The goal is a mean nearest-neighbour distance of 2.488 Å for Ga2Cu (P4/mmm), give or take 0.001 Å. The question is what biaxial strain in the (001) plane gets there. We use LDA calculations in VASP to find out. Runs were possible at a fixed set of settings only. These were 0, +1.5, +3 and +4.5 %.

A first calculation at 0 % gives 2.478 Å.

The search tries +1.5 % next and gets 2.482 Å. The reason for this choice is simple. The value was too low, and stretching a crystal usually moves its atoms apart.

That step went the right way but not far enough. So we go on to +4.5 %. It gives 2.494 Å.

A straight line through the last two runs hits the target at about +3.0 %. The nearest available setting is +3 %. It gives 2.488 Å.

This is close enough to the target of 2.488 Å. The search stops after four runs.